The task is to find the pressure at which AlGa2AsP2 (P3m1) has a band gap of 2.06 eV, within 0.01 eV. For this, calculations are made with HSE06@PBE in GPAW 26.7.0. For the relaxation of the crystal structures, which was done before these calculations, PBEsol had been used. The choice of settings is limited, since a run can be set up only at 0, 2, 4 and 6 GPa.

The first run is made at 0 GPa, and a value of 2.16 eV is obtained.
The search was started at an extreme setting, and the result came out too high. Only one direction is left open. With 2 GPa, the next run yields 2.11 eV.
A straight line through the last two runs reaches the target at about 4.0 GPa. The nearest setting available is 4 GPa, where 2.06 eV is obtained.
The target is therefore met within the tolerance, and the search ends here after three runs.